At which share of In replaced by Ga would the Young's modulus of InSb (zinc blende) come to 60.45 GPa, within 0.80 GPa? We answered this with PET-MAD-S 1.6 runs in UPET 0.3.1. The search was limited to the settings for which runs were possible, namely 0, 25, 50, 75 and 100 %.

Starting at 75 %, we obtained 64.94 GPa. As the value was too high and the direction unclear, we made a second run at 100 %. The result was 72.00 GPa. From a straight line through the last two points, the target lay at about 59 %. The run at 50 %, the nearest setting, gave 60.25 GPa. This met the target of 60.45 GPa within the tolerance after three runs in total.